The question here is which pressure brings the elastic constant C13 of MoB2 (P6/mmm) to 283 GPa within 4 GPa, and we address it with PBEsol in VASP 6.6.1. Because the runs could be performed only at 0, 5, 10, 15 and 20 GPa, the search for the wanted value is restricted to these settings.

The search opens with a run at 20 GPa, which gives 322 GPa. With the first run at a limit of the range and its value too high, the search could move in one direction only. It turned next to 10 GPa, and the result was 285 GPa. The value is therefore acceptable, and the search concludes after two runs in total.